Runs in Quantum ESPRESSO with PBEsol are used to find the biaxial strain in the (11-20) plane at which the mean nearest-neighbour distance of ScAlO3 (R32) comes to 1.9363 Å, to within 0.0010 Å. No setting other than -1.5, -0.75, 0, +0.75 and +1.5 % can be run.

The search begins at 0 %, which gives 1.9561 Å.

-1.5 % is tried next because the value so far is too high and stretching a crystal usually moves its atoms apart. The result is 1.9362 Å. That is within the tolerance, so the search ends here.